## A target estimated Vickers hardness among crystals that contain carbon

An estimated Vickers hardness of 8.30 GPa, within 0.60 GPa, is sought among 13 crystals that contain carbon. Candidates are calculated one after another with SevenNet-l3i5 in SevenNet 0.13.0.

The formation energy of every candidate is known from earlier calculations. It is listed in the following table.

```
candidate     structure  formation energy (eV/atom)
SiC         zinc blende                       -0.27
Si5Ge2SnC4           Cm                        0.28
Si3GeC2            Imm2                        0.08
Si3Sn4C            P3m1                        0.46
SiC                 R3m                       -0.27
Si2Sn3C           I-4m2                        0.52
Si2Ge3C           I-4m2                        0.37
Si4Ge3SnC2           Cm                        0.18
Si5GeSnC5          P3m1                        0.14
Si4SnC5             I-4                       -0.02
Si16Ge3C             P1                        0.07
SnC         zinc blende                        0.75
Si9C              I-4m2                        0.15
```

The search was guided by earlier results for crystals that contain carbon. In these, the estimated Vickers hardness is mostly lower where the formation energy is higher.

The search begins with SiC (zinc blende), which gives 18.85 GPa. The value is too high. The search moves to a higher formation energy. Si5Ge2SnC4, with 0.28 eV/atom, gives 8.20 GPa. This is the crystal that was looked for. No further crystals were checked.